### Choosing the thickness of a film with (010) faces that gives MoSiGe (Cmmm) a wanted density of states near the Fermi level

For MoSiGe (Cmmm), where does the density of states near the Fermi level hit 1.285 states/eV per atom, to within 0.050 states/eV per atom, as we vary the thickness of a film with (010) faces? We find out with PBE in VASP. Keep in mind, though, that runs are possible at 4, 8.1, 12.1 and 16.2 Å and nowhere in between.

First we try 8.1 Å. That gives 0.447 states/eV per atom. That's below the target. Since one run can't tell us the direction, we add a run at 12.1 Å, which gives 0.422 states/eV per atom. Since the value moved away from the target, we go to the other side, at 4 Å, and the result is 1.312 states/eV per atom. That is within the tolerance of the target, so the search stops here.